Which of 13 crystals of three elements has a minimum direct gap of 1.883 eV, within 0.200 eV? Candidates are calculated one at a time with HSE06 in VASP. The geometries used here come from an earlier relaxation with PBEsol. For all candidates, the mean atomic mass is known in advance, as listed below.

| candidate | mean atomic mass (u) |
|---|---|
| Al2GaN3 (P-3m1) | 27.62 |
| CuSbS2 (P3m1) | 62.36 |
| Mg3ZnO4 (Pm-3m) | 25.29 |
| Al6AsP5 (Pm) | 32.64 |
| Al2BiAs (P3m1) | 84.47 |
| TiGeO4 (P-42_1m) | 30.75 |
| NbAlO4 (P2_12_12) | 30.65 |
| Mg2ZnO3 (P-3m1) | 27.00 |
| Si3Ge2Sn (Imm2) | 58.04 |
| ScAlN2 (Pmc2_1) | 24.99 |
| Na3AuO (Pm-3m) | 56.39 |
| Ga4InSb5 (I-4m2) | 100.25 |
| AlIn5N6 (Cm) | 57.09 |

Earlier results for crystals of three elements show that those with a higher mean atomic mass mostly have a smaller minimum direct gap. This guides the choice among the candidates. For Al2GaN3, the first candidate, the minimum direct gap is 5.545 eV. This result is too high, so the next candidate should have a higher mean atomic mass. It is Al2BiAs, with a mean atomic mass of 84.47 u, and gives 0.213 eV. A straight line through the last two results puts the target at a mean atomic mass of about 66.66 u. Of the remaining candidates, CuSbS2 comes nearest, with 62.36 u. It gives 0.932 eV. From a straight line through the last two results, the target lies at a mean atomic mass of about 33.12 u. The next candidate is Al6AsP5, with 32.64 u. Its result is 2.167 eV. Since the value is too high, Na3AuO is taken next for its higher mean atomic mass of 56.39 u. The result is 1.778 eV. This crystal is the one that was sought. Its value matches the target of 1.883 eV within the tolerance.